Here is the question. At which pressure does the volume per atom of AlBAsN (R3m) reach 12.24 Å³, within 0.02 Å³? We answer it with rev-vdW-DF2 calculations in VASP 6.6.1. The catch is that runs exist for 0, 2, 4 and 6 GPa and for nothing in between.

At 0 GPa, the first run gives 12.55 Å³.
Right now we are too high. From physics, pressure lowers the volume per atom. So the next run should use 4 GPa. That run gives 12.23 Å³.
That result falls inside the tolerance. The search ends here, with two runs in total.